I want to find which of the 11 crystals of space group P4mm reaches a longitudinal speed of sound of 6.064 km/s, within 0.090 km/s. To answer this I calculate one candidate at a time with MACE-MPA-0 in MACE 0.3.16.

I collected the volume per atom of the candidates from earlier calculations in the following table.

| candidate | volume per atom (Å³) |
|---|---|
| Hf2ZnPt | 18.1 |
| FeCo2Ni3 | 11.1 |
| TaAlCoRu | 14.0 |
| BaNb2PbO6 | 14.2 |
| Ti3CoRuMo | 14.5 |
| Rb2Ca2SbAs | 37.4 |
| AlInCoRu | 14.4 |
| Al2NiCuRu2 | 12.9 |
| Fe2Ni3Pt3 | 13.2 |
| SrZrRu2Si2 | 20.4 |
| FeNi4Cu2Pt | 12.0 |

Earlier results for crystals of space group P4mm show that those with a larger volume per atom mostly have a lower longitudinal speed of sound. This relation guides the choice among the candidates. I began with AlInCoRu. Its longitudinal speed of sound comes out as 5.240 km/s. The value lies below the target, which points to a smaller volume per atom. The next candidate is FeNi4Cu2Pt, with 12.0 Å³, and it yields 5.237 km/s. The result for FeNi4Cu2Pt moved away from the target, against the rule of thumb, so volume per atom is not the only factor. I continue the search. Since the result is below the target, I picked a crystal with a smaller volume per atom: FeCo2Ni3, at 11.1 Å³. It gives 6.041 km/s. This crystal meets the criterion, so I stopped after three runs.